A volume per atom of 18.29 Å³, within 0.70 Å³, is sought among 13 crystals that contain aluminium. The volume per atom of each candidate is obtained separately from a PBE calculation in VASP 6.6.1. What is known beforehand is the mean atomic mass of each candidate, as given below.

| candidate | mean atomic mass (u) |
|---|---|
| Al4B3P7 (Cm) | 25.51 |
| Zn3AlGa4 (Imm2) | 62.75 |
| Al3GaIn2P5N (P31m) | 45.77 |
| AlGa3As2N2 (P3m1) | 51.75 |
| Sc4AlGa3N8 (Pm) | 33.00 |
| Al2In2As3P (Amm2) | 67.42 |
| AlIn7N8 (P-42m) | 58.92 |
| AlIn4Sb4As (P1) | 104.82 |
| Al2CdS4 (I-4) | 42.09 |
| LuSc2Al3O9 (Cmmm) | 32.65 |
| LiAlO2 (P3m1) | 16.48 |
| Al5In2Sb2As5 (R3m) | 70.19 |
| AlAg (Cmmm) | 67.43 |

Within crystals that contain aluminium, previous results suggest that a higher mean atomic mass usually comes with a larger volume per atom, so the mean atomic mass serves as a guide.

The first candidate is AlGa3As2N2, with a calculated volume per atom of 17.25 Å³.

To bring the result up, a crystal with a higher mean atomic mass is needed, and Zn3AlGa4, with a mean atomic mass of 62.75 u, gives 18.47 Å³.

The result lies within the allowed deviation from the target, and this crystal ends the search.